### A prescribed density for Al2In3As5 (R3m) and the biaxial strain in the (0001) plane required to reach it

For Al2In3As5 (R3m), the biaxial strain in the (0001) plane is sought at which the density amounts to 5.02 g/cm³, with a tolerance of 0.01 g/cm³. Calculations with PBEsol in the unnamed code serve to find it. The settings open to calculation are restricted to -1, 0, +1 and +2 %.

The first run, at +1 %, gives 4.88 g/cm³.

Because the current result is too low and stretching a crystal usually lowers its density, the search proceeds to 0 %. The value found there is 4.94 g/cm³.

If the last two runs are joined by a straight line, the target is reached at about -1.3 %. The nearest setting that can be used is -1 %, where the value is 5.02 g/cm³.

With this result the target of 5.02 g/cm³ is reached within the tolerance, and the search is ended.